# A search through crystals that contain scandium for a given band gap

The task is to find a crystal among 12 crystals that contain scandium whose band gap is 2.8 eV. A deviation of 0.1 eV is allowed. We calculate one candidate after another with PBE in Quantum ESPRESSO. Previous calculations provide the formation energy for all candidates. They are listed in the following table.

| candidate | structure | formation energy (eV/atom) |
|---|---|---|
| Sc5PtSb3 | P6_3/mcm | -0.9237 |
| YScAlN3 | P3m1 | -1.4709 |
| Sc2ZnO4 | R3m | -2.8450 |
| ScNbO4 | I4_1/a | -3.0444 |
| LaScO3 | I4/mcm | -3.4569 |
| Sc2GaInN4 | P1 | -0.8941 |
| ScInN2 | C2/c | -0.7638 |
| ScAlGaBN4 | Aem2 | -0.9570 |
| ScTi2AgO6 | I-42m | -2.5538 |
| YSc2Al2N5 | Immm | -1.3660 |
| ScGaN2 | P-6m2 | -0.9504 |
| LaYSc2O6 | R32 | -3.4567 |

For crystals that contain scandium, earlier results link two properties. A higher formation energy mostly comes with a smaller band gap. We pick candidates with this in mind.

We begin with ScInN2, which gives 1.6 eV. This is too low. So we pick a crystal with a lower formation energy: YSc2Al2N5, with -1.3660 eV/atom. It gives 0.6 eV. The result for YSc2Al2N5 moved away from the target. This goes against the rule of thumb. So the formation energy is not all that counts. We continue the search. We are below the target. Next is ScNbO4, with a lower formation energy of -3.0444 eV/atom. Its result is 3.4 eV. A linear estimate from the last two results points to a formation energy near -2.6847 eV/atom. The closest remaining candidate is ScTi2AgO6 (-2.5538 eV/atom). The result is 1.5 eV. Draw a straight line through the last two points. It meets the target at a formation energy of about -2.8895 eV/atom. We take Sc2ZnO4, with -2.8450 eV/atom, which gives 2.8 eV. The tolerance is met. We have found the crystal we were looking for.